Which of these 8 films with (111) faces reaches an ionisation energy of 8.2 eV? A miss of up to 0.2 eV is allowed. We compute the ionisation energy of one candidate after another, using HSE06@PBE in GPAW. Before these calculations, each crystal structure had been relaxed with r2SCAN.

The table shows the band gap for every candidate, taken from earlier calculations.

```json
[
  {"candidate": "CaF2(111)", "crystal structure": "fluorite", "film": "18.8 Å", "band gap (eV)": 8.796},
  {"candidate": "Rb2S(111)", "crystal structure": "antifluorite", "film": "9.0 Å", "band gap (eV)": 2.625},
  {"candidate": "CaCl2(111)", "crystal structure": "fluorite", "film": "7.6 Å", "band gap (eV)": 6.470},
  {"candidate": "Rb2SnBr6(111)", "crystal structure": "Fm-3m", "film": "18.4 Å", "band gap (eV)": 2.466},
  {"candidate": "Li2Se(111)", "crystal structure": "antifluorite", "film": "17.4 Å", "band gap (eV)": 3.990},
  {"candidate": "Cs2PtI6(111)", "crystal structure": "Fm-3m", "film": "13.0 Å", "band gap (eV)": 1.534},
  {"candidate": "Mg2Si(111)", "crystal structure": "antifluorite", "film": "7.3 Å", "band gap (eV)": 1.204},
  {"candidate": "Rb2PtI6(111)", "crystal structure": "Fm-3m", "film": "12.9 Å", "band gap (eV)": 1.400}
]
```

In films with (111) faces, band gap and ionisation energy mostly move together. Those with a larger band gap tend to have a higher ionisation energy. We choose with this in mind. Start with CaF2(111). The calculated ionisation energy is 9.9 eV. A smaller band gap should bring the value down. So we try CaCl2(111), at 6.470 eV. The result is 8.3 eV. This crystal meets the target of 8.2 eV. The search is complete.